## Control of volume per atom in ZrB2 (P6/mmm) by biaxial strain in the (10-10) plane

At what biaxial strain in the (10-10) plane does the volume per atom of ZrB2 (P6/mmm) reach 9.92 Å³, within 0.02 Å³? Calculations with PBEsol in the unnamed code are used to answer this. Calculations are available only at -1, -0.5, 0, +0.5 and +1 %.

At 0 %, the first run yields 10.08 Å³. Given that stretching a crystal usually gives it more volume and that the present value is too high, the next run uses −0.5 %. Its result is 9.99 Å³.

The last two runs, joined by a straight line, point to about −0.89 %. At −1 %, the nearest available setting, the result is 9.91 Å³. This run is within the tolerance, and the search concludes after three runs.